An electron affinity of 4.512 eV, within 0.050 eV, is the target for a search among 16 sheets that contain selenium. The calculations use LDA in GPAW 26.7.0, one candidate after another. Relaxation of the crystal structures was done first, with PBE+D3(BJ). The following table lists the band gap for every candidate, taken from earlier calculations.

```
candidate                        form  band gap (eV)
ZrHf3Se4S4               single layer           0.50
ZrHf2Se4S2                   2 layers           0.32
HfSe2                        3 layers           0.16
ZnSe                         2 layers           1.81
Bi4Se5S                      2 layers           0.40
GaInSeS       turned 180°, Se over Ga           0.96
InSe                         4 layers           1.10
P2Se3                    single layer           1.86
Bi2Sb4Te6Se3                 2 layers           0.45
HfPt2Se6                     2 layers           0.50
SbAsTe2Se                single layer           0.68
Hf4Se3S5                 single layer           0.66
WMoSe4                       3 layers           0.91
Sb2SeSI2                     2 layers           1.32
Sb4Se3S3                 single layer           0.51
GaSe             parallel, Se over Ga           1.31
```

For sheets that contain selenium, earlier results link a larger band gap to a smaller electron affinity in most cases. The choice of the next candidate follows this trend.

First comes Bi4Se5S. Its electron affinity is 5.425 eV. The result is too high. A crystal with a larger band gap follows, GaSe at 1.31 eV, and gives 4.178 eV. A straight line through the two latest results gives about 1.07 eV for the band gap. The nearest candidate left, InSe at 1.10 eV, gives 4.546 eV. This is the crystal that was looked for, and the search stops here.